For NbMoN2 (Imm2), I look for the share of N replaced by S at which the lattice parameter c comes to 5.24 Å, within 0.02 Å, using SevenNet-l3i5 in SevenNet 0.13.0. Keep in mind that the setup allows 0, 6.25, 12.5 and 25 % and nothing else.

The first run, at 25 %, gives 5.43 Å. The first run was made at an extreme of the available settings, and the value obtained was too high. Only the settings on one side therefore remain, and 6.25 % is taken next. It gives 5.15 Å.

A straight line through the last two runs reaches the target at about 12.3 %. The nearest setting available is 12.5 %, and it gives 5.24 Å. That is within the tolerance, and the search stops here.